**Films that contain gallium: selection by ionisation energy**

Calculations with r2SCAN+D3(BJ) in GPAW 26.7.0, made for one candidate at a time, are used to identify which of 9 films that contain gallium has an ionisation energy of 5.36 eV, within 0.03 eV. The calculations start from structures previously relaxed with PBE.

Earlier calculations give the band gap of each candidate, as listed below.

```json
[
  {"candidate": "Ga4SbAsP2(11-20)", "crystal structure": "–", "film": "8 Å, As at the surface", "band gap (eV)": 1.502},
  {"candidate": "Ga2S3(11-20)", "crystal structure": "R-3c", "film": "6.2 Å", "band gap (eV)": 1.554},
  {"candidate": "Al5Ga5Sb4As6(11-20)", "crystal structure": "–", "film": "10 Å, Sb at the surface", "band gap (eV)": 0.647},
  {"candidate": "GaSb(110)", "crystal structure": "zinc blende", "film": "8.8 Å", "band gap (eV)": 0.751},
  {"candidate": "GaCuSe2(110)", "crystal structure": "I-42d", "film": "10.0 Å", "band gap (eV)": 1.170},
  {"candidate": "Ga4BiSbP2(11-20)", "crystal structure": "–", "film": "8 Å, Bi at the surface", "band gap (eV)": 1.202},
  {"candidate": "Al3Ga2As3P2(100)", "crystal structure": "Imm2", "film": "8.0 Å", "band gap (eV)": 1.540},
  {"candidate": "Ga3Sb2P(100)", "crystal structure": "I-4m2", "film": "8.5 Å", "band gap (eV)": 0.587},
  {"candidate": "GaInAsP(11-20)", "crystal structure": "P3m1", "film": "6.2 Å", "band gap (eV)": 1.319}
]
```

For films that contain gallium, earlier results indicate that the ionisation energy is mostly higher where the band gap is larger. This trend guides the choice.

As a starting point, GaSb(110) is calculated, giving an ionisation energy of 4.79 eV. Too low a result leads to GaCuSe2(110), a candidate with a larger band gap (1.170 eV). The calculation gives 5.34 eV. The result matches the target of 5.36 eV within the tolerance, so this is the crystal that was looked for.